## Finding the biaxial strain in the (001) plane that gives AlCu2BS4 (I-4) a chosen minimum direct gap

For AlCu2BS4 (I-4) I look for the biaxial strain in the (001) plane at which the minimum direct gap comes to 2.043 eV, within 0.008 eV, using r2SCAN calculations in the unnamed code. The runs I have available cover -0.8, 0, +0.8 and +1.6 % and nothing in between.

The first run, at +0.8 %, gives 2.092 eV.
So far the result is too high, but one point alone does not show the direction. At 0 % I obtain 2.148 eV.
A straight line through the last two runs reaches the target at about +1.50 %. The nearest setting available is +1.6 %, which gives 2.043 eV.
This is near enough to 2.043 eV, and the search is finished.